The aim is to determine the pressure at which the density of Be12Mo (I4/mmm) reaches 3.35 g/cm³ to within 0.01 g/cm³. The question is addressed through calculations with PBEsol in the unnamed plane-wave code. Runs were possible at -2, -1, 0, 0.3, 0.7, 1.5, 3, 5, 7.5 and 10 GPa only, and the discussion below is confined to these settings.

The first calculation, at 0 GPa, gives 3.14 g/cm³. At 0.3 GPa, the calculation gives 3.15 g/cm³. This setting was selected because the preceding value was too low and because pressure raises the density. A linear estimate based on the last two runs places the target near 6.30 GPa. The closest setting that can be used is 7.5 GPa, and there the result is 3.30 g/cm³. Linear estimation from the two latest runs suggests a setting of about 9.90 GPa. The nearest available choice, 10 GPa, is calculated next and yields 3.34 g/cm³. The deviation from the target is within the tolerance. The search is accordingly complete after four runs.